Search over the pressure for AlNi (CsCl type), target lattice parameter a 2.8602 Å, tolerance 0.0030 Å. Method PBE, program VASP 6.6.1. The calculations can be done at 0, 3, 6, 9 and 12 GPa and at no other settings.

At 0 GPa the first run gives 2.8933 Å. So far the value is too high. The next run uses 3 GPa, chosen because pressure usually shortens the lattice parameters. It gives 2.8759 Å. A straight line through the last two runs reaches the target at about 5.7 GPa. Nearest available setting 6 GPa: 2.8598 Å. The target was 2.8602 Å, and this result is within tolerance. Done.